In this exercise, we search 11 films that contain barium for one with an electron affinity of 1.706 eV, to within 0.070 eV. Each candidate is calculated separately with PBEsol in Quantum ESPRESSO 7.5.

We start from the band gap of each candidate, which earlier calculations provide. The values are collected below.

| candidate | crystal structure | film | band gap (eV) |
|---|---|---|---|
| Ba2LaNbO6(010) | C2/m | 6.1 Å | 2.4 |
| Ba2PbO4(001) | I4/mmm | 19.9 Å | 1.4 |
| BaCaZr2O6(100) | Imm2 | 5.8 Å | 3.5 |
| Ba2ZnO3(001) | C2/c | 18.7 Å | 2.5 |
| BaSn2PbS4(010) | C2/m | 10.5 Å | 0.8 |
| BaHfAg2O4(010) | C2/m | 6.8 Å | 2.2 |
| BaSrH2Cl2(100) | – | 9 Å, Sr at the surface | 3.9 |
| BaLa2HfO6(001) | P2_1/c | 8.7 Å | 2.9 |
| BaPbH6(11-20) | R-3m | 7.2 Å | 0.5 |
| BaS2(010) | C2/c | 4.7 Å | 1.9 |
| BaCSNCl(010) | P2_1/m | 4.6 Å | 4.2 |

Among films that contain barium, earlier results show the electron affinity mostly falling as the band gap rises: a larger band gap usually means a smaller electron affinity. This guides the search. For BaCaZr2O6(100), our first candidate, the calculation gives 1.502 eV. That is too low, so the next candidate should have a smaller band gap: Ba2ZnO3(001), with 2.5 eV. It gives 1.706 eV. This is within the tolerance, so this crystal is the one we were looking for.